Searching crystals that contain titanium for a chosen Young's modulus

Among 13 crystals that contain titanium, we look for one with a Young's modulus of 276.8 GPa, within 10.0 GPa. The Young's modulus is calculated with PET-MAD-S 1.6 using UPET 0.3.1, for one candidate after another.

The table below lists the mean nearest-neighbour distance of each candidate, taken from earlier calculations.

| candidate | mean nearest-neighbour distance (Å) |
|---|---|
| ZrTi2Ta2N5 (R3m) | 2.16 |
| Sc3TiN4 (Pm-3m) | 2.21 |
| Ti2TaNbRu4 (Pmmm) | 2.69 |
| Ti2MoSiC2 (P6_3mc) | 2.20 |
| Ti3V3Al2C4 (P-3m1) | 2.17 |
| Ti2V2Si3Ge (Pmm2) | 2.49 |
| Ti3WN4 (P-3m1) | 2.14 |
| Ti3VAl2N2 (P3m1) | 2.23 |
| TiIr2W (P4/mmm) | 2.73 |
| HfTi3Si8 (C222) | 2.55 |
| TiWO4 (Pmn2_1) | 1.94 |
| HfTiPC (P3m1) | 2.31 |
| HfTi5N6 (P-6m2) | 2.14 |

The choice is guided by earlier results for crystals that contain titanium. In these, a larger mean nearest-neighbour distance mostly comes with a lower Young's modulus.

For the first candidate, ZrTi2Ta2N5, the Young's modulus is 309.2 GPa.

This is above the target. A larger mean nearest-neighbour distance should help. Ti3VAl2N2 has a mean nearest-neighbour distance of 2.23 Å, and its result is 272.0 GPa.

This crystal therefore meets the target, and the search stops after two runs.